Finding the biaxial strain in the (10-10) plane that gives Al2GaN3 (P-3m1) a target band gap

We want the band gap of Al2GaN3 (P-3m1) to come to 2.12 eV, give or take 0.04 eV, and we look for the biaxial strain in the (10-10) plane that does this. Each run is an LDA calculation in ABINIT 10.8.3. The crystal structures were relaxed beforehand with a different method, PBEsol. Only 0, +1.2, +2.4 and +3.6 % can be chosen as settings for a run.

We start at 0 % and obtain 2.74 eV.

The first run used a setting at one end of the range, and its value came out too high. That leaves only settings on one side, so the next run uses +2.4 %, which gives 2.13 eV.

That is within the tolerance, and the search ends here.